Adjustment of biaxial strain in the (001) plane to meet a volume per atom specification for TiTa4VC4 (C2/m)

The task is to locate the biaxial strain in the (001) plane at which TiTa4VC4 (C2/m) reaches a volume per atom of 12.47 Å³, with a tolerance of 0.03 Å³. Calculations were done with PET-OMat-S in UPET. Runs are available only at -1, 0, +1 and +2 %.

Run 1 was made at +1 % and gave 12.42 Å³. At this stage the value is too low. Given that stretching a crystal usually gives it more volume, +2 % is the setting to try. It returns 12.57 Å³. Between +1 % and +2 %, which are adjacent settings, the results straddle the target of 12.47 Å³. Neither falls within tolerance, so the search stops with no setting found. +1 % comes closest with 12.42 Å³, and a straight line between the two results gives roughly +1.3 %.